**Which of the crystals that contain lead reaches the target shear modulus**

Which of 13 crystals that contain lead reaches a shear modulus of 81.5 GPa within 3.0 GPa? We answer this by calculating each candidate in turn with MACE-MPA-0 in MACE. Previous calculations supply the formation energy for each candidate, listed here.

\begin{tabular}{lrr}
\hline
candidate & structure & formation energy (eV/atom) \\
\hline
HfNbPb2O6 & P4/mmm & -2.39 \\
Au4PbBi & F-43m & -0.07 \\
TiTaPb2O6 & Fm-3m & -2.35 \\
SrTi2PbO6 & Amm2 & -2.89 \\
LiScPb2O6 & P-31m & -1.73 \\
HfAl2PbO6 & P4/mmm & -2.62 \\
TiRuPb2O6 & P4/mmm & -1.76 \\
SrZr2PbO6 & Fm-3m & -2.95 \\
SiGeSnPbO8 & Pmmm & -1.64 \\
CdSnPb4Te6 & P-3m1 & -0.39 \\
GePb4C3 & P-43m & 1.19 \\
InPbS2 & P4/mmm & -0.44 \\
Li8SnPbO8 & Amm2 & -1.85 \\
\hline
\end{tabular}

The choice follows a trend in earlier results for crystals that contain lead: a higher formation energy usually comes with a lower shear modulus.

For TiRuPb2O6, the first candidate, we obtain a shear modulus of 66.8 GPa. The value falls short, so we move to TiTaPb2O6, with a lower formation energy of −2.35 eV/atom. It returns 64.6 GPa. With TiTaPb2O6, the value moves away from the target despite the rule of thumb. The formation energy is thus not the only factor, and we go on. Since the value lies below the target, we choose a lower formation energy and calculate SrZr2PbO6 (−2.95 eV/atom), which gives 81.8 GPa. The search therefore ends with this crystal after three runs.